Among 9 single layers, we search for one with an ionisation energy of 7.621 eV within 0.100 eV, calculating each candidate separately with HSE06 in VASP. These values were computed on structures relaxed beforehand with rev-vdW-DF2.

For each candidate, the band gap from earlier calculations is listed here.

\begin{tabular}{lr}
\hline
candidate & band gap (eV) \\
\hline
BP & 1.4 \\
CrClO & 3.4 \\
MnH2O2 & 1.9 \\
CrBr3 & 3.1 \\
CdBr2 & 4.5 \\
Sc2Ge2S5 & 1.5 \\
CrCl3 & 4.0 \\
Sb2Te2Se & 0.9 \\
MnCdCl4 & 4.6 \\
\hline
\end{tabular}

For single layers, a larger band gap mostly goes with a higher ionisation energy, as earlier results show. We use this to choose.

The first candidate is Sc2Ge2S5, whose ionisation energy comes out as 6.289 eV. As the value falls short of the target, the next candidate should have a larger band gap. This is CrBr3, at 3.1 eV, which gives 7.505 eV. A straight line through the last two results puts the target at a band gap of about 3.3 eV. Of the remaining candidates, CrClO (3.4 eV) comes nearest and gives 7.611 eV. This is the crystal we were looking for, so the search ends.